Goal: find the share of Si replaced by C at which the mean nearest-neighbour distance of Si (diamond) is 1.542 Å, give or take 0.040 Å. The calculations are done with PET-OMat-S in UPET. Only a fixed set of settings is available for runs, namely 0, 37.5, 62.5, 75 and 100 %.

Our first run is at 37.5 %, with a result of 1.998 Å.

That is too high, and from one run we cannot tell which way to go, so the second run is at 62.5 %. It gives 1.743 Å.

Drawing a straight line through the last two results puts the target near 82 %. We run the closest setting, 75 %, and get 1.699 Å.

We are closer but not yet there, so the next run goes further, to 100 %. It gives 1.548 Å.

This falls inside the tolerance, so the search is finished.